### Which value of the pressure gives Al7CoCu4 (Cmm2) the required volume per atom

In this exercise we ask at which pressure the volume per atom of Al7CoCu4 (Cmm2) reaches 13.396 Å³, within 0.070 Å³. We answer it with r2SCAN calculations in VASP. Keep in mind that results can be obtained for 0, 4, 8 and 16 GPa only, so those are the settings we can check.

At 0 GPa, the first calculation gives 13.760 Å³. The value so far is too high. Since pressure lowers the volume per atom, the next setting should be 4 GPa. It gives 13.349 Å³.

This is within the tolerance, so the search ends here. To hit 13.396 Å³ exactly, interpolation between the runs suggests a setting of about 3.54 GPa.